# Searching among crystals that contain magnesium for a prescribed formation energy

Which of 15 crystals that contain magnesium has a formation energy of −2.2324 eV/atom, within 0.1000 eV/atom? We calculate the formation energy one candidate at a time with r2SCAN in GPAW.

Each candidate's mean atomic mass, known in advance, is given in the table.

```
candidate         structure  mean atomic mass (u)
MgZn2                  C2/c                 51.69
Mg2Zn2Cd4Te5Se3          Pm                 94.00
MgCd3O4               Pm-3m                 53.19
MgCuO2               P2_1/m                 29.96
MgGeO3                 Pnma                 28.99
Mg3As2                P-3m1                 44.55
MgGeAs2                R-3m                 61.69
MgZrS3                   Cm                 42.34
Mg3Sb            Cu3Au type                 48.67
MgAl2O4              spinel                 20.32
Mg3Si2GeAs6            P31m                 54.27
CaMgNF                I-4m2                 24.35
Li2MgSnS4                Pc                 35.64
MgCr4CoO8             F-43m                 29.94
MgSc2SnO6              Imm2                 32.89
```

Earlier results for crystals that contain magnesium show that a higher mean atomic mass mostly goes with a higher formation energy, which guides the choice of candidates.

Starting with MgZn2, we obtain a formation energy of −0.0279 eV/atom. The result exceeds the target. We turn to MgAl2O4, whose mean atomic mass is lower at 20.32 u, and obtain −3.2234 eV/atom. From a straight line through the latest two points, the target corresponds to a mean atomic mass of about 30.05 u. We calculate MgCuO2 (29.96 u), the closest match, and obtain −1.7289 eV/atom. The last two results, joined by a straight line, point to a mean atomic mass of roughly 26.71 u. MgGeO3, with 28.99 u, is nearest among those left and returns −2.2515 eV/atom. No further candidates need to be examined, since this crystal meets the tolerance.